Pressure as a control on the lattice parameter c of NaN3 (R-3m)

We ask at which pressure the lattice parameter c of NaN3 (R-3m) reaches 15.2242 Å, within 0.0030 Å, and answer this with r2SCAN calculations in GPAW 26.7.0. No settings other than 0, 1.5, 3 and 6 GPa were considered in the runs.

We begin at 6 GPa, where the calculation yields 15.2132 Å. The current value is too low, and the physics offers a clear guide here: pressure usually shortens the lattice parameters. Following this, the search turns to 1.5 GPa, where the value is 15.2362 Å.

A straight line through the last two runs reaches the target at about 3.8 GPa. The nearest available setting is 3 GPa, which gives 15.2242 Å. The value falls within the tolerance, and the search stops here, having used three runs.

All runs mentioned in this section appear in the table below, listed chronologically.

| pressure (GPa) | c (Å) |
|---|---|
| 6 | 15.2132 |
| 1.5 | 15.2362 |
| 3 | 15.2242 |